Searching crystals that contain indium for a set minimum direct gap

We searched 11 crystals that contain indium for a minimum direct gap of 1.9 eV within 0.1 eV, running r2SCAN+D4 in the unnamed plane-wave code on one candidate at a time. Earlier calculations had given the volume per atom for every candidate, as listed below.

```
candidate,structure,volume per atom (Å³)
CuInS2,P6_3/mmc,22.5
InSe,R3m,29.8
In2O3,R-3c,12.7
Be2InCuS4,I-42m,17.4
GaInSeS,P3m1,25.5
Al2InSb2As,Cm,28.5
Ga3InSe4,P2_1/m,25.9
Ga3InAs4,P-43m,23.8
AlIn3As2P2,R3m,25.4
In4Se3S,P3m1,29.0
In2O3,Ia-3,13.0
```

The choice was guided by earlier results for crystals that contain indium: a larger volume per atom mostly went with a smaller minimum direct gap. The search began with AlIn3As2P2, at 1.0 eV. Too low: the next choice was In2O3 (Ia-3), whose volume per atom was smaller at 13.0 Å³. The result was 1.7 eV. To bring the value up, we picked In2O3 (R-3c), with a smaller volume per atom of 12.7 Å³, and obtained 1.9 eV. This was the crystal being looked for, and the search ended there.